A crystal with the target band gap among crystals that contain tin

To find which of 8 crystals that contain tin has a band gap of 0.4 eV within 0.1 eV, I calculated the candidates one by one with HSE06 in PySCF. All calculations used structures that had previously been relaxed with r2SCAN.

The mean atomic mass of each candidate is already known and is listed in the following table.

\begin{tabular}{lrr}
\hline
candidate & structure & mean atomic mass (u) \\
\hline
SnPb2Se3 & P-3m1 & 128.34 \\
SnPbO3 & cubic perovskite & 74.78 \\
SrSnO3 & cubic perovskite & 50.87 \\
Si5Ge2Sn & Amm2 & 50.55 \\
HfSnTe2Se2 & C2 & 118.39 \\
CdSnAsP & I2\_12\_12\_1 & 84.25 \\
SnPb3Se4 & Cmmm & 132.02 \\
TiSnO3 & cubic perovskite & 42.91 \\
\hline
\end{tabular}

I picked the next candidate using a trend seen in earlier results for crystals that contain tin, where those with a higher mean atomic mass mostly have a smaller band gap.

The first candidate is CdSnAsP, whose band gap comes out as 0.6 eV. Since the result exceeds the target, the next candidate has a higher mean atomic mass. I took HfSnTe2Se2 (118.39 u) and obtained 1.0 eV. This does not follow the rule of thumb: HfSnTe2Se2 lies further from the target. The mean atomic mass alone therefore does not decide the result, and I continued. Since the result exceeds the target, the next candidate has a higher mean atomic mass. I took SnPb3Se4 (132.02 u) and obtained 0.4 eV. This crystal is therefore the one I was looking for.